Which of these 10 crystals that contain molybdenum has an electron mean free path at 300 K of 3.7 nm, within 0.4 nm? I calculated the electron mean free path at 300 K with PBEsol in the unnamed plane-wave code, one candidate at a time. I collected the Fermi velocity of the candidates from earlier calculations in this table:

| candidate | structure | mean Fermi velocity (×10⁵ m/s) |
|---|---|---|
| HfMoCO | P3m1 | 2.402 |
| VMo3 | Immm | 6.697 |
| MoB | Cmcm | 5.855 |
| NbVMo2 | P4/mmm | 6.837 |
| TaMoCS | P3m1 | 5.204 |
| WMo | P4/nmm | 5.285 |
| TaMoN2 | P-6m2 | 4.896 |
| Mo2SbP | P-6m2 | 4.721 |
| TiNbMo2 | F-43m | 5.333 |
| MoSb | WC type | 5.295 |

The choice follows a trend seen earlier among crystals that contain molybdenum, where a higher Fermi velocity mostly goes with a longer electron mean free path at 300 K.

The search starts at TiNbMo2, whose electron mean free path at 300 K is 5.1 nm. Above the target, so I went to a lower Fermi velocity. TaMoCS (5.204 ×10⁵ m/s) gives 3.5 nm. This crystal is the match, and the search is finished after two runs.